Target: a density of 7.23 g/cm³ ± 0.02 g/cm³ for NaLiTa2O6 (R3), by adjusting the biaxial strain in the (10-10) plane. Calculations: PBE, VASP. Runs are only possible at the settings -3, -2, -1 and 0 %.

The first run, at -1 %, gives 7.03 g/cm³.
The value so far is too low. Since stretching a crystal usually lowers its density, the next setting is -3 %, which gives 7.23 g/cm³.
This meets the target of 7.23 g/cm³ within tolerance, and the search ends after two runs in total.